# Target change in volume per atom for Li2TaSbO6 (R3): search over pressure

At which pressure does the change in volume per atom of Li2TaSbO6 (R3) come to -2.13 %, within 0.30 %? Calculations with PBE in Quantum ESPRESSO are used to answer this. Runs can be performed at 3, 6, 9 and 12 GPa, and at no other setting.

The first run, at 9 GPa, gives -5.80 %. Too low so far. The direction cannot be inferred from a single run, so the next run is at 3 GPa, with a result of -2.12 %. This meets the target within the tolerance. In total, two runs were needed. An interpolation between runs places exactly -2.13 % at about 3.02 GPa.